## Looking through crystals of space group P2/m for a given effective hole mass

The goal is an effective hole mass of 0.40 mₑ, with a tolerance of 0.04 mₑ, among 9 crystals of space group P2/m. We work through them one by one with PBE calculations in GPAW. We took the structures as relaxed with PBEsol and then ran the calculations on them.

From earlier calculations, we already know the band gap of each candidate:

| candidate | band gap (eV) |
|---|---|
| ScInN2 | 1.61 |
| Li4LaNbN4 | 0.96 |
| SiGeSn2O8 | 1.51 |
| Sc3Ga2InN6 | 1.21 |
| AlInCu2O4 | 1.04 |
| CaLuScTe2Se2 | 0.52 |
| CaScBiTe2Se2 | 0.57 |
| Li4YNbN4 | 1.03 |
| TaSbO5 | 0.89 |

For crystals of space group P2/m, the band gap and the effective hole mass have mostly risen together in earlier results: a larger band gap, a larger effective hole mass. That tells us where to look next.

For the first run we take TaSbO5 and get 1.62 mₑ. We're over the target, so the next candidate should have a smaller band gap. CaLuScTe2Se2 has 0.52 eV, and it comes out at 0.27 mₑ. A straight line through the last two results puts the target at a band gap of about 0.56 eV. Of the crystals left, CaScBiTe2Se2 comes nearest with 0.57 eV, and it gives 0.39 mₑ. That is within the tolerance, so this crystal is the one we were looking for, found after three runs.